To find the crystal among 14 films that contain arsenic whose ionisation energy is 5.4 eV, within 0.1 eV, the candidates were calculated one by one with Quantum ESPRESSO at the PBEsol level.

The following table summarises the mean nearest-neighbour distance of each candidate as known from earlier calculations.

```
candidate          crystal structure                     film  mean nearest-neighbour distance (Å)
InAs(110)                          –  13 Å, As at the surface                                2.621
Sr3As4(010)                     Fdd2                   13.3 Å                                2.757
AlGa2AsP2(010)                    Cm                    5.9 Å                                2.357
Ga3AsP2(100)                   I-4m2                    5.8 Å                                2.363
InBAsN(11-20)                    R3m                    6.9 Å                                1.774
MgCd2AsP(11-20)                 P3m1                    8.4 Å                                2.621
GaInAsN(11-20)                  P3m1                    5.6 Å                                2.074
Al2GaIn2As5(010)                  Cm                    6.2 Å                                2.482
SrCd2As2(0001)                 P-3m1                    7.3 Å                                2.739
GaIn2As3(100)                  I-4m2                    6.3 Å                                2.552
Ga3As2P(10-10)                P6_3mc                    3.4 Å                                2.353
Ga3InAs2P2(010)                   Cm                   10.0 Å                                2.388
CaAlAs(11-20)                   P3m1                    5.9 Å                                2.636
GaIn2SbAs2(11-20)               P3m1                    6.5 Å                                2.579
```

Earlier results for films that contain arsenic show that those with a larger mean nearest-neighbour distance mostly have a lower ionisation energy, and this trend was used to guide the choice of candidates.

The search begins with GaIn2SbAs2(11-20), for which the calculation gives 4.8 eV. This is too low, so the next candidate should have a smaller mean nearest-neighbour distance: AlGa2AsP2(010), with a mean nearest-neighbour distance of 2.357 Å, which gives 5.4 eV. This meets the target of 5.4 eV within the tolerance, so the search ends with this crystal after two runs.